A wanted density of states near the Fermi level for TiPdSi2 (Pmn2_1) by adjusting the thickness of a film with (100) faces

At which thickness of a film with (100) faces does the density of states near the Fermi level of TiPdSi2 (Pmn2_1) reach 0.460 states/eV per atom, within 0.002 states/eV per atom? Runs with PBEsol in GPAW answer this. Runs are restricted to 3.9, 5.9, 7.8 and 9.8 Å, and the search is confined to these settings.

Starting at 5.9 Å, the result is 0.663 states/eV per atom. That lies above the target. To find the direction, a second run is made at 7.8 Å, and it gives 0.467 states/eV per atom.

The step helped but fell short. Further on, at 9.8 Å, the result is 0.461 states/eV per atom. Since the result is within the tolerance, the search ends.